Here the target is a lattice parameter a of 3.695 Å for MgAl2GeC (P3m1), within 0.003 Å, and the quantity we vary is the pressure. Calculations are done with PET-OMat-S in UPET. Keep in mind that calculations are available only at 0, 1.5, 3, 4.5 and 6 GPa, so the answer has to be one of these settings.

The calculation at 0 GPa comes out at 3.746 Å.

So far the result is too high. Recall that pressure usually shortens the lattice parameters. Following that, we try 3 GPa next and obtain 3.711 Å.

A linear estimate from the last two points puts the target near 4.4 GPa. We take the closest setting, 4.5 GPa, and obtain 3.695 Å.

That is close enough to the target of 3.695 Å, and the search ends after three runs.

All runs discussed so far are collected below in the order in which they were made.

| pressure (GPa) | a (Å) |
|---|---|
| 0 | 3.746 |
| 3 | 3.711 |
| 4.5 | 3.695 |